## Setting the lattice parameter c of GeAs2Te3S (Imm2) by means of pressure

At which pressure does the lattice parameter c of GeAs2Te3S (Imm2) come to 11.669 Å, within 0.010 Å? The search answers this with PET-OMat-S calculations in UPET. Calculations are available only at 0, 1, 2 and 3 GPa.

At 2 GPa, the first run gives 11.455 Å.

A result that is too low calls for a change of setting. The change is chosen because pressure usually shortens the lattice parameters. 0 GPa is taken next. It yields 11.672 Å.

The target of 11.669 Å is reached within the tolerance. The search ends after two runs.

By interpolation, the setting for exactly 11.669 Å is about 0.03 GPa.